Among 16 crystals that contain lead, which has a mean nearest-neighbour distance of 2.156 Å, within 0.040 Å? To find out, we calculated the mean nearest-neighbour distance of one candidate at a time with PBE in GPAW 26.7.0. For all candidates, the mean atomic mass is already known. The values are given in the following table.

```
candidate           mean atomic mass (u)
Cu2PbPN (P4/mmm)                   75.85
CsPbF3 (I4/mcm)                    79.42
Cd2PbF6 (I4/mmm)                   60.67
Li2LaPb (Heusler)                  90.00
CdPb2SeS2 (P3m1)                  111.65
ZrCuPb (P6_3/mmc)                 120.66
SrZr2PbO6 (Amm2)                   57.33
SnPbTeSe (R3m)                    133.12
MnCo2RuPb2 (P-3m1)                114.71
Pb3TeSe2 (C2/m)                   151.19
SrSn2PbO6 (Pmm2)                   62.82
Si2Pb (P-6m2)                      87.79
CdPbAs2 (P-4m2)                   117.36
CuPbH4 (P4/mmm)                    45.80
Ge2SnPb3C2 (P3m1)                 113.70
GeSnPbC (P-4m2)                   102.64
```

The choice is guided by earlier results for crystals that contain lead: those with a higher mean atomic mass mostly also have a larger mean nearest-neighbour distance.

Starting with Li2LaPb, we obtain a mean nearest-neighbour distance of 3.088 Å.

The value lies above the target. A crystal with a lower mean atomic mass is therefore next: CuPbH4, whose mean atomic mass is 45.80 u. It gives 1.859 Å.

From the last two results, a straight line suggests a mean atomic mass of about 56.48 u. The nearest candidate still available is SrZr2PbO6, with 57.33 u, and its result is 2.135 Å.

This crystal therefore meets the requirement, and no further candidates need to be calculated.